# A search over the biaxial strain in the (0001) plane for a wanted density of BiTe (P-3m1)

For BiTe (P-3m1), the biaxial strain in the (0001) plane is to be found at which the density comes to 8.21 g/cm³ ± 0.01 g/cm³. Each setting is calculated with PBE+D3(BJ) in VASP 6.6.1. The possible settings for a run are limited to -1.2, 0, +1.2 and +2.4 %, so the answer has to be found among these values.

Run 1 is made at 0 %. It gives 8.30 g/cm³.

Because stretching a crystal usually lowers its density, a result that is too high tells us which side to search next. The protocol takes +1.2 % and obtains 8.21 g/cm³. With this the target of 8.21 g/cm³ is met within the tolerance, and the search is complete.